**Picking out one of the films that contain iodine by its electron affinity**

The question is which of 13 films that contain iodine has an electron affinity of 5.3 eV, within 0.1 eV. The electron affinity is calculated for one candidate at a time with PBE in VASP. Here are the values of mean nearest-neighbour distance for the candidates, all from earlier calculations:

```json
[
  {"candidate": "Ca4AsPI2(010)", "crystal structure": "C2/m", "film": "8.7 Å", "mean nearest-neighbour distance (Å)": 2.903},
  {"candidate": "Cs2PtI2Br4(110)", "crystal structure": "–", "film": "8 Å, I at the surface", "mean nearest-neighbour distance (Å)": 2.824},
  {"candidate": "Mg2AsI(11-20)", "crystal structure": "R3m", "film": "6.7 Å", "mean nearest-neighbour distance (Å)": 2.601},
  {"candidate": "TlI(001)", "crystal structure": "rock salt", "film": "3.6 Å", "mean nearest-neighbour distance (Å)": 3.568},
  {"candidate": "LiNiIO6(11-20)", "crystal structure": "P312", "film": "9.9 Å", "mean nearest-neighbour distance (Å)": 1.877},
  {"candidate": "CdHgAsI(11-20)", "crystal structure": "R3m", "film": "6.9 Å", "mean nearest-neighbour distance (Å)": 2.619},
  {"candidate": "CsI(110)", "crystal structure": "CsCl type", "film": "6.6 Å", "mean nearest-neighbour distance (Å)": 3.935},
  {"candidate": "CsK2I3(110)", "crystal structure": "–", "film": "10 Å, K at the surface", "mean nearest-neighbour distance (Å)": 3.828},
  {"candidate": "Cs2PdI2F4(100)", "crystal structure": "C2/m", "film": "17.7 Å", "mean nearest-neighbour distance (Å)": 2.388},
  {"candidate": "Ca4TeCI2(010)", "crystal structure": "C2/m", "film": "10.4 Å", "mean nearest-neighbour distance (Å)": 2.693},
  {"candidate": "Cs2SnI4Br2(101)", "crystal structure": "I4/mmm", "film": "20.5 Å", "mean nearest-neighbour distance (Å)": 3.053},
  {"candidate": "NaAlAsI(110)", "crystal structure": "Fmmm", "film": "11.7 Å", "mean nearest-neighbour distance (Å)": 2.657},
  {"candidate": "KIO4(001)", "crystal structure": "I4_1/a", "film": "9.7 Å", "mean nearest-neighbour distance (Å)": 1.978}
]
```

Since earlier results for films that contain iodine show that a larger mean nearest-neighbour distance mostly comes with a smaller electron affinity, that relation is used to decide which candidate to try.

Starting with LiNiIO6(11-20), the calculation gives 7.3 eV. As the result lies above the target, the search continues with NaAlAsI(110), where the mean nearest-neighbour distance is larger at 2.657 Å, and obtains 3.7 eV. From a straight line through the last two points, the target should lie at a mean nearest-neighbour distance of around 2.310 Å. Cs2PdI2F4(100), at 2.388 Å, is the closest of those left and gives 4.6 eV. A linear estimate from the last two results points to a mean nearest-neighbour distance of roughly 2.179 Å. The nearest remaining crystal is KIO4(001) (1.978 Å), and its result is 5.3 eV. This is the one we were after, which ends the search after four runs.